At what biaxial strain in the (001) plane is the volume per atom of In2CdSe4 (P-42m) equal to 30.822 Å³, within 0.020 Å³? We answer with MACE-MPA-0 runs in MACE 0.3.16. Only the settings -0.5, 0, +0.5 and +1 % can be used for runs.

The first run, at +0.5 %, gives 30.933 Å³. With the value too high and given that stretching a crystal usually gives it more volume, the search moves to -0.5 %. Result: 30.684 Å³.

The last two runs, joined by a straight line, meet the target at about +0.05 %. At 0 %, the nearest setting, the result is 30.809 Å³. This matches 30.822 Å³ within the tolerance, which ends the search.